**Finding the biaxial strain in the (001) plane that gives BaTi2PbO6 (P4/mmm) the wanted mean nearest-neighbour distance**

Question for this entry: at which biaxial strain in the (001) plane does the mean nearest-neighbour distance of BaTi2PbO6 (P4/mmm) come to 2.106 Å (within 0.001 Å)? I answer it with PBEsol runs in Quantum ESPRESSO 7.5. The settings open to me are -2.25, -1.5, -0.75 and 0 %, and nothing else.

Starting at 0 %, I get 2.130 Å. Result is too high. From physics, stretching a crystal usually moves its atoms apart. Next I ran -1.5 %, and it gave 2.117 Å. By a straight line through the last two results, the target lies at about -2.77 %. I ran the nearest setting, -2.25 %, and got 2.107 Å. Close enough to 2.106 Å. Search done.